For ZrHf2Se4S2 (single layer), the task is to find the biaxial strain in its plane at which the minimum direct gap comes to 1.84 eV, give or take 0.02 eV. The runs were done with HSE06@PBE in GPAW 26.7.0. The structures were not relaxed with the same method. That step had been done with PBE beforehand. Keep in mind that we can only run the calculations at -2, -1, 0, +1 and +2 %, so the answer has to be one of those settings.

The first run, at +2 %, gives 1.89 eV. Starting at an extreme setting has a useful consequence here: the value was too high, so every remaining candidate lies on the same side. The next run used 0 % and returned 1.66 eV. Between 0 % and +2 % lies the target, and +1 % lies between them as well. At +1 % the value is 1.78 eV. No setting hits the target. The results for +1 % and +2 %, which are neighbours in the range, bracket 1.84 eV, but neither is within the tolerance. The closer of the two is +2 %, at 1.89 eV. A straight line between them reaches 1.84 eV at about +1.5 %.